# Band gap of crystals that contain nitrogen: search for a target value

The search looks among 9 crystals that contain nitrogen for one with a band gap of 6.61 eV, within 0.20 eV. Candidates are calculated one by one with PBE0 in VASP 6.6.1. Structures used here come from an earlier relaxation with rev-vdW-DF2.

The candidates and their known mean atomic masses are:

| candidate | mean atomic mass (u) |
|---|---|
| BN (zinc blende) | 12 |
| BN (P6_3/mmc) | 12 |
| Al3B5N8 (Pmm2) | 15 |
| AlBN2 (P-6m2) | 16 |
| Al2PN (P-6m2) | 25 |
| Al3Ga5N8 (Pmm2) | 34 |
| B2SbN (P-6m2) | 39 |
| CaInH2N (P-6m2) | 34 |
| BN (P-6m2) | 12 |

Earlier results for crystals that contain nitrogen show that those with a higher mean atomic mass mostly have a smaller band gap. This trend guided the choice of candidates. First, AlBN2 is calculated: 4.38 eV. Too low, so the search moves to a lower mean atomic mass. BN (zinc blende), with 12 u, gives 6.54 eV. This is the crystal sought. The search took two runs.